Using VASP 6.6.1 and PBEsol, we sought the biaxial strain in the (001) plane at which the volume per atom of ZnNi (P4/mmm) comes to 11.54 Å³, with a tolerance of 0.01 Å³. The calculations are limited to 0, +1, +2 and +3 %.

The first run, at +2 %, gives 11.58 Å³. The current value is too high. Stretching a crystal usually gives it more volume, so +1 % is the next choice, and it gives 11.54 Å³. That matches 11.54 Å³ within tolerance, so the search stops here, after two runs.